For MoSe2 (P6_3/mmc), we seek the number of layers that yields an ionisation energy of 5.149 eV to within 0.020 eV, by means of r2SCAN+rVV10 calculations in VASP 6.6.1. The calculations employ structures relaxed in advance with PBE+D3(BJ). The settings considered here are limited to 1, 2, 3 and 5 layers.

At 3 layers, the first run returns 5.190 eV. The value so far is above the target. To establish the direction of change, a second run is made at 1 layer, returning 5.528 eV. As the last step went the wrong way, a run on the other side, at 5 layers, is made. This yields 5.140 eV. Agreement with 5.149 eV is thus achieved within the tolerance, concluding the search after three runs.